This search looks for the biaxial strain in the (11-20) plane giving GeSiC2 (P3m1) a maximum zone-centre phonon frequency without LO shift of 729 cm⁻¹, with a tolerance of 4 cm⁻¹. Each run is a PBEsol calculation in GPAW. Runs can only be done at 0, +1.2, +2.4 and +3.6 %. Nothing in between is available.

We begin at 0 %, which gives 809 cm⁻¹. Value too high on the first run, at the limit of the range. With only one side left to try, +2.4 % is the obvious next step. It returns 754 cm⁻¹. Drawing a straight line through the last two points puts the target near +3.5 %. We run the nearest available setting, +3.6 %, and get 728 cm⁻¹. That is within the tolerance of the target, so the search stops here after three runs.